### Selecting a crystal from crystals of space group R-3 that contain oxygen by its density

Here 11 crystals of space group R-3 that contain oxygen are screened for a density of 7.761 g/cm³, within 0.200 g/cm³. The density of each candidate is computed separately with SevenNet-0+D3(BJ) in SevenNet 0.13.0.

For all candidates, the mean atomic mass is known in advance. It is listed in the following table.

| candidate | mean atomic mass (u) |
|---|---|
| LiTa2CuO6 | 52.8 |
| Li8SnO6 | 18.0 |
| Lu4Ti3O12 | 54.5 |
| Li8PbO6 | 23.9 |
| La2ScInO6 | 53.4 |
| Sc4Zr2TiO12 | 31.7 |
| NaNbO3 | 32.8 |
| MgTiBi2O6 | 58.6 |
| KSbO3 | 41.8 |
| La2TiInO6 | 53.7 |
| Li8GeO6 | 14.9 |

For crystals of space group R-3 that contain oxygen, earlier results link mean atomic mass and density. Those with a higher mean atomic mass mostly have a higher density. This relation guides the choice.

The first candidate, KSbO3, gives 4.459 g/cm³.

A result that is too low calls for a higher mean atomic mass. The candidate MgTiBi2O6 has 58.6 u. It yields 7.886 g/cm³.

This value is within the tolerance. The search thus ends after two runs with this crystal.